Finding the right pressure for a target reflectance at 589 nm of ZrHf2N2 (R3m)

The question here: at what pressure does the reflectance at 589 nm of ZrHf2N2 (R3m) reach 47.78 %, within 0.04 %? We answer it with LAK calculations in VASP. The crystal structures had been relaxed beforehand, using r2SCAN. In this set of calculations, runs are possible at 0, 2.5, 5 and 10 GPa and nowhere in between.

Starting at 0 GPa, we obtain 47.69 %. We started at the edge of the range and landed too low. From here the search can only go one way, so we try 5 GPa. This gives 48.11 %.

The target now lies between the results at 0 GPa and 5 GPa, so we try 2.5 GPa, which lies in between. It gives 47.78 %. That meets the target, so we stop after three runs.

Here are all of these runs together, in the order in which we did them.

```
pressure (GPa)	reflectance at 589 nm (%)
0	47.69
5	48.11
2.5	47.78
```